**Which of the crystals of space group Pmc2_1 that contain nitrogen comes closest to the wanted minimum optical phonon frequency**

This page tracks a search through 10 crystals of space group Pmc2_1 that contain nitrogen for a minimum optical phonon frequency of 96 cm⁻¹ within 3 cm⁻¹, with each candidate calculated separately in UPET 0.3.1 at the PET-OMat-S level.

For each candidate, the volume per atom is known from earlier work, and the table below summarises it.

```
candidate  volume per atom (Å³)
B2PN                       8.69
Ta2NbN3                   11.65
YGaN2                     14.76
AlGaPN                    15.40
GaInAsN                   19.28
AlGaSbN                   18.64
Al2PN                     15.00
SiGeSn2N4                 13.66
GaAlN2                    11.18
AlSbN2                    16.83
```

Earlier results for crystals of space group Pmc2_1 that contain nitrogen show that those with a larger volume per atom mostly have a lower minimum optical phonon frequency, and this guides which candidate to try next.

The search begins with Al2PN, at 129 cm⁻¹. Because the result is too high, we choose AlSbN2 next, whose volume per atom of 16.83 Å³ is larger. Its value is 88 cm⁻¹. From a straight line through the previous two points, the target should correspond to a volume per atom near 16.47 Å³. AlGaPN, with 15.40 Å³, is the closest candidate left and comes out at 107 cm⁻¹. The search ends here without a match. Going by the results so far and the rule that guided the search, the crystal we are after should have a volume per atom between 15.40 Å³ and 16.83 Å³, but none of the candidates we have not yet tried falls in that range. The closest result came from AlSbN2, at 88 cm⁻¹.